We look for the strain along [110] under uniaxial stress that brings the density of SrHfO3 (I4/mcm) to 7.80 g/cm³, with a tolerance of 0.01 g/cm³. Each run uses PBEsol in VASP 6.6.1. Only the settings -1.5, -0.75, 0, +0.75 and +1.5 % are available for runs.

The first run, at 0 %, gives 7.76 g/cm³. So far the result is too low. We know that stretching a crystal usually lowers its density. This tells us which side to search, and the next run uses -1.5 %, which gives 7.84 g/cm³.

Drawing a straight line through the last two results puts the target near -0.75 %. The run at -0.75 %, the nearest setting, gives 7.80 g/cm³. The value is within the tolerance, and the search ends after three runs.

The table below lists every run described above, in the order in which they were made.

| strain (%) | density (g/cm³) |
|---|---|
| 0 | 7.76 |
| -1.5 | 7.84 |
| -0.75 | 7.80 |